Take 10 crystals of space group P4/mmm. We look for a mean nearest-neighbour distance of 2.49 Å, with a tolerance of 0.02 Å. We calculate one crystal after another with PET-OMat-S in UPET. Each candidate comes with a known mean atomic mass. The table shows these values.

| candidate | mean atomic mass (u) |
|---|---|
| SrCoSeO2 | 51.5 |
| FePd6Sb | 102.0 |
| Fe2Pd5Pt | 104.9 |
| Al5Co4Pt | 56.6 |
| Mn6PtIrN2 | 74.5 |
| TiAl2Co3 | 46.4 |
| Fe2PtRu | 102.0 |
| EuBi2BrO4 | 89.2 |
| CsPb4As3 | 148.3 |
| Al4GaCu5 | 49.5 |

For crystals of space group P4/mmm, a higher mean atomic mass mostly goes with a larger mean nearest-neighbour distance. That is what earlier results show. So it guides which candidate we pick. The first candidate is Al4GaCu5. Its mean nearest-neighbour distance comes out at 2.60 Å. The value is above the target. Next comes a crystal with a lower mean atomic mass: TiAl2Co3, at 46.4 u. Its result is 2.50 Å. That is close enough to the target. This crystal is the one, and it took two runs to find.